The task is to bring the change in volume per atom of TaNb2VO10 (Pm) to -8.891 %, within 0.400 %, by changing the pressure. Each run is a PET-OMAD-S calculation in UPET 0.3.1. Only a fixed set of settings can be used. These are 1.5, 3, 4.5 and 6 GPa.

The first run, at 1.5 GPa, gives -1.808 %. The first run used the setting at one end of the range, and its result was too high. Only settings on one side remain. The next run uses 3 GPa and gives -4.852 %. By a straight line through the last two runs, the target lies near 5.0 GPa. The nearest setting is 4.5 GPa. It yields -7.304 %. The linear estimate from the last two runs is about 5.5 GPa. The closest setting we can use is 6 GPa. There the result is -9.020 %. The value matches -8.891 % within the tolerance, and no further run is needed.